Target: a band gap of 0.719 eV ± 0.030 eV for CdZnS2 (P-4m2). Parameter varied: share of S replaced by Se. Method: PBEsol, VASP 6.6.1. The protocol allows calculations at 0, 25, 50, 75 and 100 % and at no intermediate or further settings.

The first run is made at 50 % and gives 1.042 eV.

Too high. To learn which direction lowers it, the next run is at 75 %, which gives 0.827 eV.

Not far enough yet. The next setting, 100 %, lies further in the same direction and returns 0.720 eV.

With 0.720 eV, the run at 100 % satisfies the target, so the search stops here after three runs.